The aim here is a mean nearest-neighbour distance of 1.969 Å for Li2NbBiO6 (R-3), to within 0.001 Å, by adjusting the strain along [0001] under uniaxial stress. Each trial is a calculation with PET-OMAD-S in UPET 0.3.1. Only the following settings can be computed: -1.5, 0, +1.5 and +3 %.

Starting at +1.5 %, the calculation returns 1.975 Å. With the current result too high, physics offers a clear hint: stretching a crystal usually moves its atoms apart. Following that hint, the search moves to -1.5 %, which gives 1.969 Å. This result is within the tolerance, which brings the search to an end.